We search 10 crystals of space group P3m1 for one with a density of 9.39 g/cm³ to within 0.20 g/cm³, computing each candidate in turn with LDA in SIESTA. The following table gives the known mean atomic mass of every candidate.

```
candidate     mean atomic mass (u)
ZrSiSnC                       62.5
ZrPI                          83.0
GeSnCO                        54.8
Al5InN6                       27.8
W4TeSe5S2                    110.2
Ga2InP3                       57.9
ReSeS                         99.1
HfNbSi                        99.8
Al4In4Sb5As3                  87.5
MgCd2CoO4                     46.5
```

Earlier results for crystals of space group P3m1 show that a higher mean atomic mass mostly goes with a higher density, which guides the choice of candidates.

The search begins with ZrSiSnC. Its calculated density is 5.96 g/cm³. The value is too low. Next comes HfNbSi, with a higher mean atomic mass of 99.8 u, giving 9.18 g/cm³. The result falls short of the target. We turn to W4TeSe5S2, whose mean atomic mass is higher at 110.2 u, and obtain 9.39 g/cm³. With the target of 9.39 g/cm³ met, this crystal is the one sought, found after three runs.